# A screen of crystals that contain tellurium for a chosen maximum zone-centre phonon frequency without LO shift

The aim was to identify which of 10 crystals that contain tellurium had a maximum zone-centre phonon frequency without LO shift of 246.82 cm⁻¹ within 5.00 cm⁻¹. Candidates were calculated one after the other with Stillinger-Weber in LAMMPS 22 Jul 2025.

Prior calculations supplied the mean nearest-neighbour distance for the candidates, which is tabulated as follows.

```
candidate      structure  mean nearest-neighbour distance (Å)
Zn3HgTe2Se2           Pm                               2.5360
Cd3HgTe2Se2         P3m1                               2.6705
ZnTe         zinc blende                               2.6418
Cd4HgTe3Se2          R3m                               2.6934
Zn2Cd2Te3Se         P3m1                               2.6286
Cd6TeSeS4           P3m1                               2.5529
Zn2TeSe           Pmn2_1                               2.5089
Hg2TeS            P6_3mc                               2.6030
Zn4CdTe2S3           R3m                               2.4275
Zn2HgTe3      I2_12_12_1                               2.7594
```

Earlier results for crystals that contain tellurium showed that those with a larger mean nearest-neighbour distance mostly had a lower maximum zone-centre phonon frequency without LO shift. This trend guided the choice of candidates.

We began with ZnTe, which gave 279.55 cm⁻¹. This result was too high, so a crystal with a larger mean nearest-neighbour distance was taken next: Cd4HgTe3Se2, with 2.6934 Å, gave 238.86 cm⁻¹. Drawing a straight line through the last two results gave an estimated mean nearest-neighbour distance of about 2.6833 Å. The closest remaining candidate was Cd3HgTe2Se2, with 2.6705 Å, which gave 245.50 cm⁻¹. This value fell within the tolerance, so the crystal was accepted and the search was concluded.